Crystals that contain sulfur: picking a crystal by its volume per atom

Among 12 crystals that contain sulfur, you look for a volume per atom of 19.61 Å³, with a tolerance of 0.60 Å³. The calculations run one by one in CP2K with PBE. For each candidate you already know the mean atomic mass, as listed here.

\begin{tabular}{lr}
\hline
candidate & mean atomic mass (u) \\
\hline
Al3GaS6 (R3) & 34 \\
TaNbW2S5O3 (Cm) & 71 \\
Cd8Te3Se2S3 (Pm) & 96 \\
MgCu2S2 (P-4m2) & 43 \\
LiYSO (P3m1) & 36 \\
TaNbW2S7O (Cm) & 73 \\
SrSnS3 (Amm2) & 61 \\
Hf2S (P6\_3/mmc) & 130 \\
TaAlS4 (Cmmm) & 56 \\
Ca2Ir2SO5 (Cm) & 58 \\
Pb2SeS (Pmm2) & 131 \\
Hg3Te2S (I-4m2) & 148 \\
\hline
\end{tabular}

We pick candidates with a simple rule that holds for crystals that contain sulfur: a higher mean atomic mass usually comes with a larger volume per atom. For SrSnS3, the first candidate, you obtain 26.15 Å³. Too high, so you choose Al3GaS6, whose mean atomic mass is lower at 34 u. The calculation gives 17.88 Å³. The last two points suggest, on a straight line, a mean atomic mass of roughly 40 u. Among the remaining crystals MgCu2S2 is closest, at 43 u. Its result is 17.75 Å³. With MgCu2S2, the value moves the wrong way. The mean atomic mass does not tell the whole story, so you keep searching. To raise the value, you take TaAlS4, with a higher mean atomic mass (56 u), and obtain 20.00 Å³. The value is close enough to 19.61 Å³, so this crystal is the answer.